Calculations with PBE, run in VASP, are used to locate the biaxial strain in the (0001) plane at which the volume per atom of AgBiO2 (R-3m) comes to 19.17 Å³, with a tolerance of 0.02 Å³. Calculations are available at 0, +0.5, +1 and +1.5 % and at no other settings.

Starting at 0 % gives a value of 18.95 Å³. So far the result is too low. It is known that stretching a crystal usually gives it more volume, and this points the search toward +0.5 %. The value there is 19.07 Å³. A linear estimate from the last two results puts the target near +0.92 %. The closest setting that can be used is +1 %, where the result is 19.18 Å³. With this result inside the tolerance, the search stops here, having taken three runs.